The volume per atom of RuO2 (rutile) is to reach 10.039 Å³, within 0.030 Å³, by choice of the biaxial strain in the (001) plane. Runs use PBEsol in VASP 6.6.1. The settings open to calculation are -2.4, -1.2, 0, +1.2 and +2.4 %, and no others.

Starting at -2.4 % gives 9.970 Å³. The current value is too low. It is known that stretching a crystal usually gives it more volume. The next setting is therefore -1.2 %, giving 10.129 Å³. Between the neighbouring settings -2.4 % and -1.2 % the result passes 10.039 Å³ without either coming within the tolerance. The nearest result is 9.970 Å³, for -2.4 %. A straight line between the two gives the target at about -1.9 %.